### Adjusting biaxial strain in the (001) plane to reach a target volume per atom for Ti2NbN3 (I4/mmm)

PET-OMat-S calculations in UPET are used to find the biaxial strain in the (001) plane at which Ti2NbN3 (I4/mmm) has a volume per atom of 10.421 Å³, to within 0.020 Å³. Runs are limited to 0, +0.75, +1.5 and +2.25 %.

Initial setting 0 % gives 10.152 Å³. The value so far is too low. Since stretching a crystal usually gives it more volume, the next setting is +1.5 %, which gives 10.379 Å³.

Continuing in the same direction to +2.25 % gives 10.494 Å³. Result of the search: no suitable setting. The neighbouring settings +1.5 % and +2.25 % give results on either side of 10.421 Å³, both outside the tolerance. +1.5 % comes closest, with 10.379 Å³. On a straight line between the two results, 10.421 Å³ is reached at about +1.77 %.